## Which pressure gives CaHfAl2O6 (Imm2) the wanted density

At what pressure does the density of CaHfAl2O6 (Imm2) come to 6.255 g/cm³ within 0.020 g/cm³? I determined this with PBE calculations in VASP. The available runs cover 0, 4, 8 and 12 GPa and nothing in between.

I start at 0 GPa and get 5.998 g/cm³. With the value too low, I used what is known from physics: pressure raises the density. That pointed me to 4 GPa, and the run gave 6.136 g/cm³. A linear estimate gives about 7.4 GPa. The nearest available setting is 8 GPa, and there the value is 6.264 g/cm³. That is close enough, so no further runs were needed.

Below is the full set of runs mentioned above, from first to last.

| pressure (GPa) | density (g/cm³) |
|---|---|
| 0 | 5.998 |
| 4 | 6.136 |
| 8 | 6.264 |